Finding the biaxial strain in the (001) plane that gives SiGe2 (I-4m2) a target mean nearest-neighbour distance

Runs with r2SCAN in VASP 6.6.1 are used to find the biaxial strain in the (001) plane at which the mean nearest-neighbour distance of SiGe2 (I-4m2) equals 2.413 Å within 0.002 Å. Calculations are available only at the following settings: -1, 0, +1 and +2 %.

We start at +2 % and obtain 2.433 Å. The value so far is too high. Since stretching a crystal usually moves its atoms apart, the next run moves to 0 %, which gives 2.412 Å.

Here the result meets the tolerance, and the search ends. Between the runs, an interpolation places 2.413 Å at about +0.10 %.